Finding the right biaxial strain in the (0001) plane for a chosen density in Mg2GeSnO6 (R3)

The task is to find the biaxial strain in the (0001) plane at which Mg2GeSnO6 (R3) has a density of 5.270 g/cm³, within 0.005 g/cm³, using rigid-ion Morse calculations in LAMMPS. Runs are possible at -0.5, 0, +0.5 and +1 %, and at no other settings.

Starting at 0 %, the calculation gives 5.233 g/cm³. The result so far is too low, and physics points the way: stretching a crystal usually lowers its density. Moving accordingly to -0.5 % gives 5.268 g/cm³. Close enough: the search is complete.